**Finding the biaxial strain in the (001) plane that gives CsBr (rock salt) the wanted volume per atom**

We looked for the biaxial strain in the (001) plane at which the volume per atom of CsBr (rock salt) comes to 45.960 Å³, give or take 0.200 Å³. All runs were done with MACE-MPA-0 in MACE 0.3.16. Runs exist for -4.5, -3, -1.5 and 0 % and for no other settings.

We start at -1.5 %, which gives 48.218 Å³. So far the result is too high. We know that stretching a crystal usually gives it more volume, so the search moves to -3 %. That run gives 47.073 Å³. Going by a straight line through the last two runs, the target should be at about -4.5 %. Running at the nearest setting, -4.5 %, gives 45.940 Å³. This lands within the tolerance around the target of 45.960 Å³, so no further runs are needed.

All runs mentioned so far are collected below, in the order they were carried out.

```
strain (%)  volume per atom (Å³)
-1.5                      48.218
-3                        47.073
-4.5                      45.940
```